The density of HfTaC2 (P-4m2) as a function of biaxial strain in the (100) plane

Target: a density of 10.675 g/cm³ for HfTaC2 (P-4m2), within 0.020 g/cm³. Setting: biaxial strain in the (100) plane. Method: PBEsol in VASP. Calculations are available only at -2, -1, 0, +1 and +2 %.

We start at 0 %. This gives 10.909 g/cm³. The current result is too high. It is known that stretching a crystal usually lowers its density. The search therefore moves to +1 %, which gives 10.792 g/cm³.

The last two runs suggest, by a straight line, about +2.0 %. The closest setting we can use is +2 %. It yields 10.670 g/cm³. The result lies within the tolerance. The search ends after three runs.